Searching crystals of space group R32 that contain oxygen for a target minimum direct gap

The goal is a minimum direct gap of 3.6 eV, within 0.1 eV, among 8 crystals of space group R32 that contain oxygen. We calculate candidates one by one with PW91 in GPAW. We take the structures from an earlier relaxation with PBEsol.

The following table gives the mean atomic mass, known in advance, for each candidate.

| candidate | mean atomic mass (u) |
|---|---|
| KLiBi2O6 | 56 |
| SrAl2SnO6 | 36 |
| ZnSiO3 | 28 |
| RbBe2BO3F2 | 22 |
| SrHfAl2O6 | 42 |
| LaAl2BiO6 | 50 |
| NaLiBi2O6 | 54 |
| SrZrAl2O6 | 33 |

We choose candidates using a trend from earlier results for crystals of space group R32 that contain oxygen: where the mean atomic mass is higher, the minimum direct gap is mostly smaller.

First comes NaLiBi2O6, with a result of 0.7 eV.

The result is too low. Next comes SrAl2SnO6, whose mean atomic mass is lower at 36 u, and it yields 0.8 eV.

Since the value is too low, we try RbBe2BO3F2, which has a lower mean atomic mass (22 u). It gives 6.3 eV.

A straight line through the last two results puts the target at a mean atomic mass of about 29 u. Of the crystals left, ZnSiO3 comes nearest, with 28 u. It gives 3.7 eV.

This crystal meets the target of 3.6 eV, so the search ends after four runs.